**Target Debye temperature of TaNbN2 (C2) via control of share of N replaced by C**

The question is at which share of N replaced by C the Debye temperature of TaNbN2 (C2) equals 528.46 K, to within 3.00 K. It is answered by PET-OMat-S calculations carried out in UPET. Runs are available only at the following settings: 33.3, 66.7, 83.3 and 100 %.

The first run is made at 33.3 % and gives 561.21 K. The initial run, at the outermost available setting, gave a value that is too high. One side of the range is left. 83.3 % is tried next and yields 527.00 K.

The result agrees with the target of 528.46 K within the tolerance. The search is complete after two runs. Interpolating between the calculated points, 528.46 K corresponds to a setting of about 81.2 %.